### Choice of biaxial strain in the (001) plane to reach a specified band gap for RbLaAu4O8 (I-4)

The aim is to find the biaxial strain in the (001) plane at which the band gap of RbLaAu4O8 (I-4) reaches 1.384 eV, to within 0.007 eV. This is answered with WC calculations in SIESTA 5.4.2. The crystal structures were relaxed beforehand with PBEsol, a different method from the one used for the values here. The set of permitted settings is limited to -3.6, -2.4, -1.2 and 0 %, and any run must use one of these.

Run one is made at 0 % and gives 1.399 eV. The first run was made at one end of the range of settings, and its value came out too high. Only settings on one side of it therefore remain, so -1.2 % was run next, giving 1.365 eV. The target of 1.384 eV falls between the results for -1.2 % and 0 %, two neighbouring settings, and outside the tolerance of both. The search therefore closes with no setting found. The nearest result is 1.399 eV, from 0 %, and a straight-line estimate places the target at about -0.5 %.